# The work function of films with (110) faces and the search for a wanted value

Which of 11 films with (110) faces has a work function of 4.321 eV, within 0.020 eV? Calculations with PBEsol in GPAW 26.7.0 answer this, one candidate at a time.

For each of the candidates, the mean nearest-neighbour distance has been determined in previous calculations. The values are as follows.

| candidate | crystal structure | film | mean nearest-neighbour distance (Å) |
|---|---|---|---|
| Ag(110) | fcc | 8.6 Å | 2.81 |
| NbWGe4(110) | C2/m | 9.3 Å | 2.64 |
| VFe(110) | CsCl type | 6.0 Å | 2.40 |
| CoPt(110) | P4/mmm | 11.3 Å | 2.56 |
| HfRu(110) | CsCl type | 9.1 Å | 2.71 |
| TaP(110) | I4_1md | 4.7 Å | 2.48 |
| FeRh(110) | CsCl type | 10.5 Å | 2.54 |
| CdRh2Sn(110) | Heusler | 9.0 Å | 2.70 |
| Fe3Co2Ni(110) | P4/mmm | 4.0 Å | 2.35 |
| Ti2ZnSi(110) | Pmmm | 4.5 Å | 2.61 |
| Pt2SiGe(110) | P4mm | 4.9 Å | 2.45 |

Earlier results for films with (110) faces show that those with a larger mean nearest-neighbour distance mostly have a smaller work function. This guides the choice among the candidates.

A first calculation, for CoPt(110), gives 5.207 eV. This is too high, so a crystal with a larger mean nearest-neighbour distance comes next: HfRu(110), whose mean nearest-neighbour distance is 2.71 Å. It gives 4.481 eV. Since the result exceeds the target, we turn to a larger mean nearest-neighbour distance and take Ag(110), with 2.81 Å, which gives 4.325 eV. That agrees with 4.321 eV within the tolerance, so this crystal is the one we were looking for.